### Matching a set Fermi velocity: survey of crystals of space group P-4m2

Which of 13 crystals of space group P-4m2 has a Fermi velocity of 5.48 ×10⁵ m/s, within 0.20 ×10⁵ m/s? Candidates are calculated one by one, using PBEsol in Quantum ESPRESSO.

Earlier calculations give the following values of volume per atom for the candidates.

```
candidate  volume per atom (Å³)
Al2TeC                    18.62
MgCuO2                    10.62
Ni2HN                      8.04
Pb3C                      26.81
VFeN2                      9.82
WSiC2                     11.71
GaSbAs2                   27.35
In2AsN                    21.16
NbSiC2                    12.21
AlPN2                     10.72
TiAlN2                    11.26
GeSnPb2                   34.68
Ni2NCl                    12.36
```

For crystals of space group P-4m2, previous results indicate that the Fermi velocity is mostly higher where the volume per atom is larger. The choice of the next candidate follows this trend.

Starting with In2AsN, the Fermi velocity comes out at 2.95 ×10⁵ m/s. This is below the target, so a crystal with a larger volume per atom was chosen next: GeSnPb2, whose volume per atom is 34.68 Å³. It gives 6.91 ×10⁵ m/s. The last two results, joined by a straight line, point to a volume per atom of about 29.80 Å³. GaSbAs2, with 27.35 Å³, is the closest remaining candidate and gives 5.49 ×10⁵ m/s. This crystal meets the requirement, and no further candidates need checking.